The task: find the pressure that gives NiPdPt2Si4 (Pm) a volume per atom of 13.649 Å³, within 0.030 Å³. We calculate with PET-MAD-S 1.6 in UPET 0.3.1. We can run the calculation only at 0, 2, 4 and 8 GPa.

The first run, at 0 GPa, gives 14.260 Å³.

Physics points the way here: pressure lowers the volume per atom. With the value too high, we pick 2 GPa. The result is 14.090 Å³.

The last two runs give a linear estimate of about 7.2 GPa. We choose 8 GPa, the closest setting, and find 13.640 Å³.

That is close enough to 13.649 Å³, and we stop here after three runs.

Read the table from top to bottom to follow the runs as they happened.

```
pressure (GPa)  volume per atom (Å³)
0                             14.260
2                             14.090
8                             13.640
```